The question was which of 8 crystals that contain zirconium had a band gap of 2.115 eV, within 0.200 eV. The band gap was calculated with MS2 in GPAW, one candidate at a time. The crystal structures had been relaxed beforehand with PBEsol. Already known for all candidates was the mean atomic mass, as shown in the following table.

```
candidate	structure	mean atomic mass (u)
ZrNiGe	half-Heusler	74
ZrSiO4	I4_1/a	31
Zr2GaBiTe2	P-4m2	119
SrZrO3	Pnma	45
PbZrO3	I4/mcm	69
ZrSi2O6	C222	27
ZrN	rock salt	53
PbZrO3	cubic perovskite	69
```

Among crystals that contain zirconium, a higher mean atomic mass had mostly gone with a smaller band gap in earlier results. The choice of candidates followed this trend. A first calculation, for ZrSiO4, gave a band gap of 4.674 eV. Since the result was too high, the search moved to PbZrO3 (I4/mcm), a crystal with a higher mean atomic mass of 69 u. Its value was 2.054 eV. With this, the crystal in question had been found, and the search concluded.